At which biaxial strain in the (001) plane does the volume per atom of CoNiRu2Si8 (C2/m) reach 13.97 Å³, within 0.02 Å³? Calculations with MACE-MPA-0 in MACE 0.3.16 answer this. The available settings are limited to -1, 0, +1 and +2 %.

A first calculation at 0 % yields 14.06 Å³. It is known that stretching a crystal usually gives it more volume. The value so far being too high, −1 % was chosen next and gave 13.96 Å³.

This is within the tolerance. The search ends after two runs. The runs, interpolated, put exactly 13.97 Å³ at about −0.90 %.